The task is to find one of 14 crystals of space group P4mm that contain selenium whose density of states near the Fermi level is 0.29 states/eV per atom, within 0.04 states/eV per atom. The density of states near the Fermi level is obtained from calculations with rev-vdW-DF2 in VASP 6.6.1, made for a single candidate at a time.

For each of the candidates, the mean nearest-neighbour distance has been determined in previous calculations. The values are as follows.

| candidate | mean nearest-neighbour distance (Å) |
|---|---|
| CdSnSe2 | 2.771 |
| CdPbSe2 | 2.795 |
| Cd3SnTeSe3 | 2.842 |
| Mg2Zn2Te2SeS | 2.628 |
| Cd4TeSe2S | 2.753 |
| Cr2TeSe | 2.473 |
| Fe2TeSe | 2.430 |
| Ni2SeS | 2.241 |
| ZnSnSe2 | 2.636 |
| Co2SeS | 2.203 |
| Mg2Mn2Te2SeS | 2.626 |
| Cu2SeS | 2.340 |
| Cd4TeSeS2 | 2.700 |
| Hg3SnTeSe3 | 2.855 |

Earlier results for crystals of space group P4mm that contain selenium show that those with a larger mean nearest-neighbour distance mostly have a lower density of states near the Fermi level. This guides the choice among the candidates.

1. We begin with Cr2TeSe, for which the calculation gives 0.77 states/eV per atom.
2. To bring the result down, a crystal with a larger mean nearest-neighbour distance is chosen, namely Cd4TeSe2S at 2.753 Å, and it yields 0.19 states/eV per atom.
3. Taking the last two results as lying on a straight line, one expects the target near a mean nearest-neighbour distance of 2.705 Å. We therefore calculate Cd4TeSeS2, whose mean nearest-neighbour distance of 2.700 Å is the closest left, and obtain 0.15 states/eV per atom.
4. That Cd4TeSeS2 moves the result away from the target runs against the rule of thumb and indicates that more than the mean nearest-neighbour distance is involved. The search continues from here. Since the result falls short of the target, we turn to a smaller mean nearest-neighbour distance and take Mg2Mn2Te2SeS, with 2.626 Å, which gives 0.29 states/eV per atom.

This is the crystal that was sought, and the search ends here.